### Tuning the band gap of SnPb2O4 (P4_2/mbc) by biaxial strain in the (100) plane

We determine the biaxial strain in the (100) plane for which the band gap of SnPb2O4 (P4_2/mbc) comes to 2.109 eV, within 0.006 eV, by a sequence of calculations with PBE in GPAW 26.7.0. At settings other than -2.4, -1.2, 0, +1.2 and +2.4 %, no runs could be done.

Starting at +2.4 %, one obtains 2.035 eV. The first run was made at one end of the available range of settings, and its value was too low. Only settings on one side therefore remain, and the next run, at 0 %, gives 2.063 eV.

The change was in the right direction but insufficient, so the setting is moved further to -1.2 %. This gives 2.105 eV. The deviation from the target is now within the tolerance, and the search is concluded.